Searching crystals that contain scandium for a target formation energy

Goal: find among 15 crystals that contain scandium one with a formation energy of -0.413 eV/atom within 0.050 eV/atom. Candidates are calculated one after another using PBE in VASP.

Known mean atomic mass of each candidate:

```
candidate            mean atomic mass (u)
Y3Sc2Al2N7 (R3m)                     36.3
Sc2Pd3Ru3C2 (P-4m2)                  73.6
ScCuSeO (Pmm2)                       50.9
Sc2Ga3InN6 (Cm)                      41.5
ScBiSb2Te3Se3 (Pm)                  111.7
Sc2FeSi2 (C2/m)                      40.4
ScAlCu2O4 (C2/m)                     32.9
LiSc2Pt (Heusler)                    73.0
ScAg3Cl4F2 (I4/mmm)                  54.8
ScHfAlGa (Imma)                      80.0
ScCr2Si3 (I4/mmm)                    38.9
YSc2In2N5 (Imm2)                     47.8
Y2ScInN4 (I4/mmm)                    49.2
ScAuGe (P4_222)                     104.9
La3ScIn2 (P-3m1)                    115.2
```

The search relies on earlier results for crystals that contain scandium. In these, the formation energy is mostly higher where the mean atomic mass is higher. The search starts with Sc2FeSi2, which gives -0.774 eV/atom. Too low. So the next pick has a higher mean atomic mass. ScAg3Cl4F2, with 54.8 u, gives -1.445 eV/atom. Unexpected: ScAg3Cl4F2 ends up further from the target. The mean atomic mass is not the whole story. The search continues. We need a higher value and therefore a higher mean atomic mass. The next candidate, ScAuGe (104.9 u), yields -0.312 eV/atom. The value is too high, so the search moves to a lower mean atomic mass. ScHfAlGa has 80.0 u, and its result is -0.401 eV/atom. The target was -0.413 eV/atom. This crystal meets it. No further candidates are needed.